**Picking a crystal by its formation energy from crystals that contain calcium**

The question is which of 12 crystals that contain calcium has a formation energy of -1.23 eV/atom, to within 0.10 eV/atom. To answer it, we calculate the formation energy candidate by candidate, using PBE in VASP.

Before we start, it helps to look at the mean nearest-neighbour distance of each candidate. These values come from earlier calculations:

| candidate | structure | mean nearest-neighbour distance (Å) |
|---|---|---|
| Ca2TiPbO6 | P4/mmm | 2.13 |
| CaPbSe2 | P4/mmm | 3.05 |
| BaCaNbFeO6 | F-43m | 2.17 |
| CaTiBePb2 | P4/nmm | 2.79 |
| CaMgTi4O8 | Amm2 | 2.05 |
| Ca2Pt3O8 | R-3m | 2.09 |
| CsCaF3 | cubic perovskite | 2.48 |
| CaZn2 | P6_3/mmc | 2.90 |
| CaZrPd6Si4 | P6/mmm | 2.60 |
| CaZrIn2O6 | R32 | 2.08 |
| CaMnPb2 | I4/mmm | 3.09 |
| CaZn3O4 | P-43m | 2.05 |

Earlier results for crystals that contain calcium show that those with a larger mean nearest-neighbour distance mostly have a higher formation energy. We use this to guide our choice.

1. The first candidate is CsCaF3, which gives -3.47 eV/atom.
2. The value is below the target. We move to a larger mean nearest-neighbour distance and pick CaPbSe2, with 3.05 Å, which gives -1.29 eV/atom.

We have found our crystal, so the search is finished.